On the biaxial strain in the (001) plane required for a given density of KLaRu2O6 (I-42m)

At which biaxial strain in the (001) plane does the density of KLaRu2O6 (I-42m) come to 6.408 g/cm³, within 0.008 g/cm³? Calculations with MACE-MPA-0, carried out in MACE 0.3.16, are used to answer this. The settings for which runs can be made are limited to -1.5, -0.75, 0, +0.75 and +1.5 %. Values between or beyond these cannot be calculated.

A first run is made at 0 %. It gives 6.333 g/cm³. The current value is too low. It is known that stretching a crystal usually lowers its density, so the search continues with -1.5 %, which yields 6.411 g/cm³. The target is thus met within the tolerance, and the search concludes after two runs. By interpolation between the runs, a value of exactly 6.408 g/cm³ corresponds to about -1.442 %.